## Screening crystals of space group P4/mmm that contain oxygen for a chosen density

Which of 12 crystals of space group P4/mmm that contain oxygen has a density of 6.7 g/cm³, within 0.2 g/cm³? I calculated the density with CHGNet 0.3.0 in the chgnet package, one candidate at a time. The known mean atomic mass of the candidates is as follows.

| candidate | mean atomic mass (u) |
|---|---|
| La2TiGaO6 | 49 |
| ZrSnPb2O6 | 72 |
| Sr3HfMn2O9 | 46 |
| SrCuO2 | 46 |
| SrTiFe2O6 | 34 |
| Na5NiSO2 | 26 |
| LuAlBi2O6 | 72 |
| CrReO6 | 42 |
| MgCdO2 | 42 |
| La2NiSnO6 | 55 |
| Sr2TiCoO6 | 38 |
| AlTlBi2O6 | 75 |

For crystals of space group P4/mmm that contain oxygen, earlier results indicate that a higher mean atomic mass mostly goes with a higher density, and I chose the candidates with this in mind.

1. I started with CrReO6, which gives 5.3 g/cm³.
2. The result lies below the target, so the next candidate was La2TiGaO6, with a higher mean atomic mass of 49 u. Its result is 6.7 g/cm³.

This is the crystal sought, with a value that matches 6.7 g/cm³ within the tolerance.